Which biaxial strain in the (11-20) plane gives ScTaC2 (P6_3/mmc) a mean nearest-neighbour distance of 2.2356 Å, to within 0.0010 Å? Calculations with PET-OMat-S in UPET are used to find out. Consider only -1, -0.5, 0, +0.5 and +1 %, since runs at any other setting are not possible here.

The first run, at +1 %, gives 2.2601 Å. With the value too high, the next setting is chosen on the side indicated by the fact that stretching a crystal usually moves its atoms apart. This is 0 %, and the result is 2.2566 Å. The last step went the right way but not far enough. The next run is at -1 %, further on, and gives 2.2358 Å. This meets the target of 2.2356 Å within the tolerance. The search ends after three runs.